The question is at which biaxial strain in the (001) plane the strain normal to the plane of CuInS2 (I-42d) reaches -1.133 %, within 0.300 %. Calculations with PBE in GPAW provide the answer. Calculations are available only at -2, -1, +1 and +2 %, so the search is confined to these settings.

The value obtained at -1 %, the starting point, is 1.289 %. Because a crystal that is stretched in a plane usually gets thinner across it, a result that is too high points to the side of the range where +2 % lies, and the run at that setting gave -2.587 %.

A linear estimate based on the two most recent runs places the target near +0.9 %, so the next calculation is made at +1 %, the closest available setting. It yields -1.288 %. This is close enough to the target of -1.133 %, and the search ended after three runs.